Selecting a crystal by formation energy from a set of crystals that contain tungsten

In this exercise we search among 8 crystals that contain tungsten for one whose formation energy is -1.02 eV/atom within 0.03 eV/atom. Each candidate is calculated in turn with rev-vdW-DF2 in VASP 6.6.1. The mean atomic mass is already known for every candidate and is listed in the table below.

```
candidate	mean atomic mass (u)
NbReW2Se8 (Pmm2)	107
Ta2W4CN5 (Cm)	98
W3MoTe8 (Pmm2)	139
W3MoTeSe2S5 (Pm)	91
Zr2TiWSe8 (P2/m)	87
Ti2WMoS8 (Pm)	53
VWMo2Te8 (P3m1)	121
W4TeSe6S (Cm)	114
```

The search is guided by a trend seen in earlier results for crystals that contain tungsten. In these, the ones with a higher mean atomic mass mostly have a higher formation energy as well.

1. Beginning with W4TeSe6S, we find -0.53 eV/atom.
2. We are above the target and therefore move to a lower mean atomic mass. For Zr2TiWSe8, at 87 u, we find -1.00 eV/atom.

The result meets the condition, so this is the crystal sought, found after two runs.